This section finds the biaxial strain in the (0001) plane at which AlGa2N3 (P3m1) has an in-plane stress of 3.850 GPa, within 0.800 GPa. The runs use PET-OMat-S in UPET 0.3.1. Values can be obtained at -2, -1, +1 and +2 %, but not in between.

At +2 %, the first run gives 7.797 GPa. The next run uses -1 % and gives -4.360 GPa. This choice follows from the last result, which was too high, and from the fact that more stretching needs more tensile stress. A linear estimate from the last two runs puts the target near +1.0 %. The closest available setting is +1 %, which gives 4.023 GPa. This lies close enough to the target of 3.850 GPa. The search stops after three runs.

The table that follows summarises the runs. Their order is the order of calculation.

| strain (%) | in-plane stress (GPa) |
|---|---|
| 2 | 7.797 |
| -1 | -4.360 |
| 1 | 4.023 |